Among 10 films that contain magnesium, we seek one whose ionisation energy is 4.5 eV within 0.1 eV, calculating candidates one by one with LDA in CP2K. Structural relaxation had been carried out in advance with PBEsol. The table below lists the band gap of each candidate, taken from calculations carried out previously.

<table>
<tr><th>candidate</th><th>crystal structure</th><th>film</th><th>band gap (eV)</th></tr>
<tr><td>MgSiP2(110)</td><td>I-42d</td><td>12.2 Å</td><td>1.14</td></tr>
<tr><td>Mg4AlSb(11-20)</td><td>R-3m</td><td>4.7 Å</td><td>0.39</td></tr>
<tr><td>MgSiO3(100)</td><td>C2/m</td><td>6.2 Å</td><td>4.88</td></tr>
<tr><td>MgGeN2(11-20)</td><td>R3m</td><td>8.0 Å</td><td>0.68</td></tr>
<tr><td>MgCdSeS(11-20)</td><td>R3m</td><td>4.2 Å</td><td>2.57</td></tr>
<tr><td>Mg2ZnO3(001)</td><td>I4/mmm</td><td>12.7 Å</td><td>2.06</td></tr>
<tr><td>MgGeO3(100)</td><td>C2/m</td><td>21.3 Å</td><td>1.85</td></tr>
<tr><td>Mg3ZnO4(11-20)</td><td>R-3m</td><td>4.5 Å</td><td>0.44</td></tr>
<tr><td>Mg4ZnO5(010)</td><td>Immm</td><td>4.2 Å</td><td>2.56</td></tr>
<tr><td>MgCd2Se3(100)</td><td>I-4m2</td><td>6.4 Å</td><td>1.70</td></tr>
</table>

The choice is guided by earlier results for films that contain magnesium, in which the ionisation energy is mostly higher where the band gap is larger. The first candidate is MgSiP2(110), whose ionisation energy comes out at 5.7 eV. This is too high, so a crystal with a smaller band gap is taken next: Mg4AlSb(11-20), whose band gap is 0.39 eV. It gives 3.9 eV. Of the candidates not yet calculated, MgGeN2(11-20), with a band gap of 0.68 eV, lies nearest to the linear estimate of 0.64 eV. It gives 5.2 eV. A straight line through the last two results puts the target at a band gap of about 0.52 eV. Of the remaining candidates, Mg3ZnO4(11-20) comes nearest (0.44 eV), and it gives 4.5 eV. As the value lies within the tolerance of the target, this crystal is the one sought, found after four runs.